**Crystals of space group P3_121 screened for a given effective electron mass**

Calculations with GLLB-SC in GPAW were run one candidate at a time to find which of 8 crystals of space group P3_121 had an effective electron mass of 0.46 mₑ, within 0.01 mₑ. Structural relaxation had been carried out earlier with PBEsol, and the relaxed structures were used as given. Earlier calculations had given the band gap for every candidate. The values were as follows.

| candidate | band gap (eV) |
|---|---|
| BeF2 | 14.62 |
| TiO2 | 5.86 |
| Al2O3 | 7.18 |
| AlPO4 | 9.85 |
| CdF2 | 5.34 |
| Ga2O3 | 4.15 |
| ZnF2 | 7.42 |
| HfO2 | 8.93 |

Earlier results for crystals of space group P3_121 showed that those with a larger band gap mostly had a larger effective electron mass, and this guided the choice of candidates.

The search began with ZnF2. Its effective electron mass was calculated as 0.62 mₑ.

Because the last result was too high, TiO2, with a smaller band gap of 5.86 eV, was calculated next and gave 1.40 mₑ.

Against expectation from the rule of thumb, the value for TiO2 moved away from the target, so other factors besides band gap played a part. The search was continued. Since the value was too high, the next candidate had a smaller band gap. This was Ga2O3, with a band gap of 4.15 eV, and it gave 0.37 mₑ.

A straight line through the last two results put the target at a band gap of about 4.30 eV. Of the candidates left, CdF2 came nearest, at 5.34 eV, and it gave 0.46 mₑ.

With this result close enough to 0.46 mₑ, the search among the crystals was complete.